Search over 11 crystals of three elements for a band gap of 2.356 eV, within 0.200 eV. Method: revPBE. Program: GPAW. One candidate per run.

The mean atomic mass of each candidate is already known:

| candidate | structure | mean atomic mass (u) |
|---|---|---|
| AgPtMo6 | Pm-3 | 110 |
| ZnAl2S4 | spinel | 35 |
| TaGaC2 | P3m1 | 69 |
| Ge2Se3S | C2 | 69 |
| ZrMoC2 | P4/mmm | 53 |
| BPO4 | I-4 | 18 |
| LiNbO3 | R-3 | 30 |
| AlInO3 | R3c | 38 |
| BaCd2As2 | P-3m1 | 102 |
| ScGaN2 | P-4m2 | 36 |
| CoNi2Si6 | I4/mmm | 38 |

For crystals of three elements, earlier results indicate that the band gap is mostly smaller where the mean atomic mass is higher. The search uses this to decide which candidate to try.

1. Starting with CoNi2Si6 gives a band gap of 0.000 eV.
2. Too low, so the search moves to a lower mean atomic mass. LiNbO3 has 30 u and gives 4.008 eV.
3. Linear estimate: a mean atomic mass of about 33 u. Nearest remaining candidate: ZnAl2S4, with 35 u. Result: 2.507 eV.

This is the one that was looked for, with the target of 2.356 eV met.